The goal here is to find the biaxial strain in the (0001) plane at which Ge3Sn (P-6m2) has a volume per atom of 25.345 Å³, within 0.080 Å³. We answer this with PBEsol, using GPAW. The set of allowed settings is limited to -2, -1, 0, +1 and +2 %.

A first calculation at 0 % yields 25.708 Å³. We know that stretching a crystal usually gives it more volume. With the current value too high, this points to -2 % as the next setting, which gives 24.894 Å³.

If we draw a straight line through the last two results, it meets the target at roughly -0.9 %. We use the closest setting, -1 %, and obtain 25.298 Å³. Since this is close enough to 25.345 Å³, the search is complete.

Here is an overview of all the runs, given in the same order as they were made.

| strain (%) | volume per atom (Å³) |
|---|---|
| 0 | 25.708 |
| -2 | 24.894 |
| -1 | 25.298 |